Calculations with r2SCAN in the unnamed code are used to search 14 crystals of space group P-4m2 for one with an elastic constant C13 of 100.44 GPa, within 2.00 GPa. Only one candidate is calculated at a time. For each candidate, the mean nearest-neighbour distance has been calculated previously. These values are collected in the table.

```
candidate  mean nearest-neighbour distance (Å)
Al3CuP2S2                               2.3210
Zn2TeSe                                 2.5225
Al2PN                                   2.0625
TaNbC2                                  2.0859
GaAlAs2                                 2.4556
AlBP2                                   2.1217
CuInS2                                  2.3570
InAuSb2                                 2.7126
Gd2O3                                   2.3019
GaBP2                                   2.1142
GaInAs2                                 2.5175
AlGa3P4                                 2.3633
Al2BiAs                                 2.5635
AlInP2                                  2.4269
```

The selection is guided by earlier results for crystals of space group P-4m2, in which a larger mean nearest-neighbour distance mostly accompanies a lower elastic constant C13.

GaBP2 is calculated first. The result is 69.82 GPa.

This is too low, so a crystal with a smaller mean nearest-neighbour distance is taken next: Al2PN, whose mean nearest-neighbour distance is 2.0625 Å. It gives 101.29 GPa.

This result is within the tolerance of the target, so the search among the crystals is complete.